Among 11 crystals that contain selenium, I looked for one with a density of 5.67 g/cm³ (within 0.08 g/cm³), calculating candidates one by one with PBEsol in VASP 6.6.1. The mean atomic mass of each candidate is already known and is listed below.

| candidate | mean atomic mass (u) |
|---|---|
| LiFeSe2 (P6_3mc) | 55 |
| KHgSe (C2/m) | 106 |
| Pb3Te2Se (I4/mmm) | 159 |
| YAlSe3 (Imma) | 71 |
| Cd4HgTe3Se2 (Imm2) | 119 |
| HgCdSe2 (R3m) | 118 |
| SrGa2Se4 (Cccm) | 78 |
| SrWSe4 (I4_1/a) | 98 |
| Nd2Ti2SeO5 (P4/mmm) | 54 |
| MgCu5Se3S3 (P3m1) | 56 |
| Ge2SnPbSe4 (P4/mmm) | 98 |

Earlier results for crystals that contain selenium show that those with a higher mean atomic mass mostly also have a higher density, and this is used to guide the choice of candidates. The calculation for HgCdSe2, the first candidate, gives 6.83 g/cm³. That is too high, so the next candidate should have a lower mean atomic mass: SrGa2Se4, at 78 u. It gave 4.93 g/cm³. Since the result is below the target, I chose a crystal with a higher mean atomic mass, namely KHgSe (106 u), which gave 5.84 g/cm³. The value is too high. Moving to a lower mean atomic mass, the next candidate was SrWSe4, with 98 u, and it gave 5.62 g/cm³. This crystal is therefore the one that was sought.